### Density of MgPbSeS (R3m) as a function of biaxial strain in the (11-20) plane

For MgPbSeS (R3m), the biaxial strain in the (11-20) plane is varied until the density is within 0.008 g/cm³ of 6.014 g/cm³. All runs use PBE in Quantum ESPRESSO 7.5. The permitted settings are -2.4, -1.6, -0.8 and 0 %. No other values can be requested.

The first run, at 0 %, gives 5.960 g/cm³.
-1.6 % is chosen next. The value so far is too low, and stretching a crystal usually lowers its density. The run with -1.6 % gives 6.069 g/cm³.
A straight line through the last two runs reaches the target at about -0.79 %. The nearest available setting is -0.8 %, which gives 6.015 g/cm³.
This is within the tolerance, and the search ends.